Worked example: which of the crystals that contain palladium has the wanted elastic constant C44

Problem: which of 10 crystals that contain palladium has an elastic constant C44 of 119.3 GPa, within 4.0 GPa? We calculate the elastic constant C44 one candidate at a time, with MACE-MPA-0 in MACE.

We already know the volume per atom for every candidate from earlier calculations. They are collected in the following table.

```
candidate	volume per atom (Å³)
Zn2AuPd (Heusler)	15.26
Pd8SiGe3 (P-6m2)	15.18
TiPdSi (P-62m)	14.85
Au3Pd3Sb2 (R-3m)	18.72
AgAuPd2Sn2 (P3m1)	18.56
Th2Au3Pd (P-6m2)	22.68
Fe2Co2NiPd (P4/mmm)	12.24
PdS (P4_2/mmc)	19.34
PdMo3 (Cu3Au type)	15.62
VPd3 (Cu3Au type)	14.96
```

Among crystals that contain palladium, a larger volume per atom mostly goes with a lower elastic constant C44. This is known from earlier results. It helps us choose the next candidate.

Step 1: calculate AgAuPd2Sn2. The result is 9.8 GPa. That value is too low. A smaller volume per atom should help, so we try Fe2Co2NiPd (12.24 Å³). The result is 116.9 GPa. The tolerance is met. We have found the crystal after two runs.